Among 13 crystals of space group Imm2, one with a maximum zone-centre phonon frequency without LO shift of 413 cm⁻¹ is sought. The tolerance is 20 cm⁻¹. Calculations use MACE-MPA-0 in MACE and cover one candidate per run. The following table gives the bulk modulus of the candidates. These values come from earlier calculations.

```
candidate    bulk modulus (GPa)
NbVO4                     117.0
TaNb3P4                   194.0
Mg2Zn2CdSe5                47.9
Zn2NiTe3                   47.2
Mg2HgSe2S                  45.6
NbWMoSi6                  236.7
Ti2NbCN2                  274.6
FeNiRuSi6                 154.6
In3SbP2                    55.7
AlGa6Sb7                   49.8
CoNiOsSi6                 170.3
Al5As4P                    87.2
MnCrTe2                    47.6
```

Earlier results cover crystals of space group Imm2. Within this group, the maximum zone-centre phonon frequency without LO shift is mostly higher when the bulk modulus is higher. This trend guides the next choice.

Run 1: NbVO4. Result: 867 cm⁻¹. The value lies above the target. So the next candidate should have a lower bulk modulus. Mg2HgSe2S is chosen, at 45.6 GPa. Its result is 310 cm⁻¹. A straight line through the last two results puts the target at a bulk modulus of about 58.8 GPa. Among those left, In3SbP2 comes nearest, at 55.7 GPa. It gives 309 cm⁻¹. The rule of thumb fails for In3SbP2. Its result lies further from the target. Other factors besides the bulk modulus matter. Since the value is too low, Al5As4P follows. Its bulk modulus of 87.2 GPa is higher. The calculation gives 402 cm⁻¹. This crystal is the one sought. The search ends after four runs.